At which pressure does the minimum direct gap of Si3N4 (I-43d) come to 6.491 eV, within 0.005 eV? The search answers this with PBE0@PBE calculations in GPAW. A prior relaxation with PBEsol provided the structures for these calculations. Calculations are available only at 0, 2, 4, 6 and 8 GPa.

The first run is at 0 GPa. It gives 6.438 eV. A value that is too low came from the first run. That run used a setting at the end of the range. The remaining candidates all lie on one side. 2 GPa comes next. The result is 6.465 eV. By a straight line through the last two results, the target lies at about 3.9 GPa. Of the available settings, 4 GPa is nearest. It yields 6.491 eV. The target of 6.491 eV is reached within the tolerance. The search ends after three runs.